# The electron affinity of films that contain sodium and a search for a target value

I have 11 films that contain sodium to choose from and want one with an electron affinity of 2.726 eV, within 0.080 eV. The electron affinity is calculated with HSEsol in VASP 6.6.1, candidate by candidate. All structures come from an earlier relaxation with PBE. Earlier calculations give the band gap of each candidate, listed in the table below.

| candidate | crystal structure | film | band gap (eV) |
|---|---|---|---|
| NaYbS2(11-20) | R-3m | 5.9 Å | 2.74 |
| Na2MgZnSb2(100) | – | 9 Å, Mg at the surface | 0.87 |
| NaAgO(110) | half-Heusler | 8.1 Å | 1.05 |
| NaAuTe(11-20) | P6_3/mmc | 7.1 Å | 2.24 |
| NaLaO2(110) | I4_1/amd | 10.2 Å | 3.07 |
| CsNaF2(11-20) | R-3m | 3.8 Å | 6.31 |
| NaCrSe2(11-20) | R-3m | 7.6 Å | 0.99 |
| Na2ZnSnSb2(100) | – | 9 Å, Sn at the surface | 0.77 |
| NaCuO2(010) | C2/m | 8.3 Å | 1.44 |
| Na4MgTe2Cl2(100) | I4/mmm | 11.8 Å | 2.13 |
| Na2ZnHgSb2(100) | – | 9 Å, Hg at the surface | 0.23 |

Earlier results on films that contain sodium link a larger band gap to a smaller electron affinity in most cases, and I rely on that when picking candidates.

First I calculate NaCrSe2(11-20), which gives 4.111 eV.

The result lies above the target. Next I take NaLaO2(110), with a larger band gap of 3.07 eV, and obtain 1.439 eV.

If I draw a straight line through the last two results, the target falls at a band gap of about 2.07 eV. The closest remaining candidate is Na4MgTe2Cl2(100), at 2.13 eV, and it yields 2.710 eV.

That matches the target of 2.726 eV, and I stop after three runs.